For ZnPt (P4/mmm), the linear thermal expansion coefficient at 300 K is to reach 11.45 ×10⁻⁶/K, within 0.09 ×10⁻⁶/K. The pressure needed for this is found with PET-OMAD-S calculations in UPET. Runs are available only at 0, 2.5, 5 and 7.5 GPa.

Starting at 0 GPa, the value is 12.24 ×10⁻⁶/K. Too high a result at the end of the range leaves only one direction open. The first run gave such a result. The next run therefore uses 5 GPa. It yields 10.99 ×10⁻⁶/K.

A straight line through the last two runs reaches the target at about 3.2 GPa. The nearest setting available is 2.5 GPa. It gives 11.50 ×10⁻⁶/K. The result is close enough to the target. The search took three runs.